### Looking through crystals with the wurtzite structure for a given density

We have 8 crystals with the wurtzite structure and want one whose density is 4.510 g/cm³, plus or minus 0.100 g/cm³. One candidate at a time, we calculate it with PET-MAD-S 1.6+D3(BJ) in UPET. We start with the mean atomic mass, which is known for all of them.

| candidate | mean atomic mass (u) |
|---|---|
| AlAs | 51.0 |
| AuCl | 116.2 |
| InN | 64.4 |
| AlSb | 74.4 |
| AlN | 20.5 |
| AlP | 29.0 |
| GaN | 41.9 |
| ZnTe | 96.5 |

The choice is guided by earlier results for crystals with the wurtzite structure, in which a higher mean atomic mass mostly came with a higher density.

First we calculate AuCl. The result is 8.985 g/cm³. Since that's too high, we look for a lower mean atomic mass. For AlAs the mean atomic mass is 51.0 u, and the result is 3.741 g/cm³. A straight line through the last two results puts the target at a mean atomic mass of about 60.6 u. Of the crystals left, InN comes nearest with 64.4 u, and it gives 6.945 g/cm³. Think of it as an interval on the number line, from 51.0 u to 64.4 u. That's where the mean atomic mass ought to be, given the results and the rule behind the search. Every untried candidate lies outside it. The nearest point we actually reached is AlAs, at 3.741 g/cm³, so the search ends there.